# The minimum direct gap across crystals that contain phosphorus and how to locate a target value

Using SIESTA with RPBE, we calculate the minimum direct gap of one candidate at a time until one of the 11 crystals that contain phosphorus comes within 0.040 eV of 1.465 eV. Keep in mind that the structures were not relaxed with the same method: the relaxation was done with PBE.

Here are the candidates together with their known mean atomic mass.

| candidate | structure | mean atomic mass (u) |
|---|---|---|
| Ga2In3As2P3 | Imm2 | 73 |
| Ga2AsP | R3m | 61 |
| Y4PClO4 | C2/m | 49 |
| AlGa4P5 | I-4m2 | 46 |
| La2ZnP2Te | P-6m2 | 89 |
| Al2AsP | Pm | 40 |
| AlB2P3 | P3m1 | 24 |
| Zn3P2 | Ia-3 | 52 |
| Al2In2AsP3 | R3m | 56 |
| BP | wurtzite | 21 |
| Al2B2PN3 | Cm | 19 |

The search is guided by a trend seen in earlier results for crystals that contain phosphorus, where a higher mean atomic mass mostly goes with a smaller minimum direct gap.

1. Our first calculation is for AlGa4P5, with a result of 1.721 eV.
2. That is too high, so we turn to a crystal with a higher mean atomic mass: Al2In2AsP3, with 56 u. It gives 1.493 eV.

This crystal meets the target of 1.465 eV within the tolerance, so it is the one we were looking for. The search took two runs.